Among 14 crystals of space group P-6m2, we seek a shear modulus of 75.8 GPa, allowing a deviation of 6.0 GPa. Calculations with PET-OMAD-S in UPET 0.3.1 proceed one candidate at a time.

For each candidate, the mean nearest-neighbour distance is already known from previous calculations. The table collects these values.

\begin{tabular}{lr}
\hline
candidate & mean nearest-neighbour distance (Å) \\
\hline
ZrHf3N4 & 2.2460 \\
Zr4AlInN2 & 2.4448 \\
Hf3MoN4 & 2.2006 \\
ZnHgPd6 & 2.7436 \\
Sn2SbBr & 3.0964 \\
Nb2SiC & 2.3514 \\
Ba2Cu2SbP & 2.7829 \\
V4AsPC2 & 2.1497 \\
Na8MgIn3Pb4 & 3.1607 \\
Hf2NbMoN4 & 2.1930 \\
ZrNb2MoN4 & 2.1729 \\
GaIr2Bi & 2.6125 \\
CaLiY6 & 3.4845 \\
ZnSiN2 & 1.9222 \\
\hline
\end{tabular}

The choice of the next candidate follows a trend seen in earlier results for crystals of space group P-6m2: a larger mean nearest-neighbour distance mostly comes with a lower shear modulus.

A first calculation, for V4AsPC2, returns 132.9 GPa.

This result is too high, so we turn to a crystal with a larger mean nearest-neighbour distance: GaIr2Bi, whose mean nearest-neighbour distance is 2.6125 Å. It gives 42.6 GPa.

A linear estimate from the last two results places the target near a mean nearest-neighbour distance of 2.4423 Å. We take Zr4AlInN2, the closest of those left at 2.4448 Å, and obtain 80.3 GPa.

With this crystal the search reaches its goal. It takes three runs in all.